### Finding a crystal with a target density of states near the Fermi level among crystals that contain boron

The task is to pick, from 9 crystals that contain boron, a crystal whose density of states near the Fermi level is 0.54 states/eV per atom, within 0.02 states/eV per atom. The density of states near the Fermi level is computed with LDA in ABINIT 10.8.3, one candidate after another.

Earlier calculations give the mean nearest-neighbour distance for every candidate, listed below.

\begin{tabular}{lrr}
\hline
candidate & structure & mean nearest-neighbour distance (Å) \\
\hline
Mn2B & I4/mcm & 2.0892 \\
Hf3PbB & Pm-3m & 2.4453 \\
Ni2B & I4/mcm & 2.0886 \\
In3BSb4 & P-43m & 2.4990 \\
Mg3PbB & Pm-3m & 2.4792 \\
YB2 & P6/mmm & 2.1401 \\
Ti3PbB & Pm-3m & 2.3079 \\
WB & WC type & 2.2517 \\
Cr2B & I4/mcm & 2.1393 \\
\hline
\end{tabular}

In crystals that contain boron, the mean nearest-neighbour distance and density of states near the Fermi level have tended to move in opposite directions in earlier results: a larger mean nearest-neighbour distance mostly means a lower density of states near the Fermi level. That guides the search.

The first candidate, Mg3PbB, gives 0.50 states/eV per atom.

The value is below the target. A crystal with a smaller mean nearest-neighbour distance is needed, so I took Hf3PbB (mean nearest-neighbour distance of 2.4453 Å), and it gives 0.53 states/eV per atom.

That is within tolerance, so this crystal is the answer to the search.